Finding the pressure that gives Ta5NbN6 (Cm) a chosen lattice parameter c

Task: find the pressure at which Ta5NbN6 (Cm) has a lattice parameter c of 5.1593 Å, give or take 0.0050 Å. Each run uses r2SCAN in VASP 6.6.1. We can only run the calculations at 0, 5, 10 and 20 GPa.

At 0 GPa, the starting point, the value is 5.2150 Å.

The result so far is too high. Physics gives a guide here: pressure usually shortens the lattice parameters. Following it, we choose 10 GPa and obtain 5.1614 Å.

That lies within the tolerance. The search is complete after two runs.